At what biaxial strain in the (110) plane does ZnSnP2 (I-42d) have a density of 4.419 g/cm³, within 0.010 g/cm³? Calculations with HSE06 in VASP 6.6.1 answer this. Calculations are available only at the following settings: 0, +1, +2 and +3 %.

The first run, at 0 %, gives 4.490 g/cm³. So far the result is too high, and stretching a crystal usually lowers its density. The search therefore moves to +1 %, which gives 4.425 g/cm³. With that, the result lies within the tolerance, and the search stops after two runs.